## Determination of the pressure that yields a prescribed lattice parameter a in ZnSiN2 (R-3m)

Calculations with PBEsol in VASP are used to find the pressure for which ZnSiN2 (R-3m) attains a lattice parameter a of 2.8009 Å, to within 0.0010 Å. The settings considered here are restricted to 0, 2, 4, 6 and 8 GPa.

A first calculation at 2 GPa gives 2.8139 Å. It is known that pressure usually shortens the lattice parameters. With the current value too high, the calculation was therefore repeated at 6 GPa, which yielded 2.8008 Å. With this value, the target of 2.8009 Å is met within the tolerance, so the search was ended after two runs.